# Searching crystals of three elements for a target formation energy

Among 10 crystals of three elements, we search for one whose formation energy is -2.560 eV/atom within 0.100 eV/atom. The candidates are calculated one by one with MACE-MPA-0+D3(BJ), using MACE. Earlier calculations provide the mean nearest-neighbour distance of every candidate, as summarized in the following table.

| candidate | structure | mean nearest-neighbour distance (Å) |
|---|---|---|
| ZrGeO4 | P-4m2 | 1.96 |
| Zn3BeO4 | P3m1 | 1.85 |
| Al2SbP | R3m | 2.43 |
| TiSi3O8 | Immm | 1.79 |
| LaLuO3 | P-3m1 | 2.31 |
| WMo2Se6 | Cm | 2.53 |
| AlGaO3 | Pmn2_1 | 1.75 |
| ZrHf2S6 | P-3m1 | 2.54 |
| GeSbTe3 | R-3 | 2.68 |
| In2AsP | Ama2 | 2.58 |

Earlier results suggest a useful rule for crystals of three elements: those with a larger mean nearest-neighbour distance mostly have a higher formation energy. The search followed this rule.

The search begins with WMo2Se6. Its formation energy is -0.663 eV/atom. To bring the value down, we take ZrGeO4, which has a smaller mean nearest-neighbour distance (1.96 Å). This gives -2.503 eV/atom. This is the crystal we were looking for, so the search ends here.